# Tuning the strain normal to the plane of LuNi2B2C (I4/mmm) by biaxial strain in the (110) plane

The task is to find the biaxial strain in the (110) plane for which the strain normal to the plane of LuNi2B2C (I4/mmm) equals 0.64 %, allowing 0.06 %. Runs are done with PBE in VASP. Calculations are limited to the settings -1, -0.5, +0.5 and +1 %.

Run 1, at +1 %, gives -0.56 %. +0.5 % next, because the value is too low and a crystal that is stretched in a plane usually gets thinner across it. Result: -0.30 %. From a linear estimate the target lies at about -1.31 %. The run at -1 %, as near as is available, gives 0.65 %. This is close enough to 0.64 %, so the search ends here, after three runs.

The table below gives every run, in the order carried out.

```
strain (%),normal strain (%)
1,-0.56
0.5,-0.30
-1,0.65
```